The aim is to find the strain along [100] under uniaxial stress at which the maximum zone-centre phonon frequency without LO shift of SiGe7 (P-4m2) equals 393.73 cm⁻¹ to within 0.50 cm⁻¹. Calculations were performed with r2SCAN in VASP 6.6.1. Calculations are available only at -1, 0, +1 and +2 %.

The first run, at 0 %, gives 400.09 cm⁻¹.

The result lies above the target. A second run at +1 %, needed to establish the direction, gives 397.06 cm⁻¹.

Drawing a straight line through the last two points places the target at about +2.1 %. The run at +2 %, the nearest available setting, gives 393.70 cm⁻¹.

This meets the target within the tolerance, so the search terminates.

The following table lists all runs in chronological order.

\begin{tabular}{lr}
\hline
strain (\%) & max. phonon at Γ, no LO shift (cm⁻¹) \\
\hline
0 & 400.09 \\
1 & 397.06 \\
2 & 393.70 \\
\hline
\end{tabular}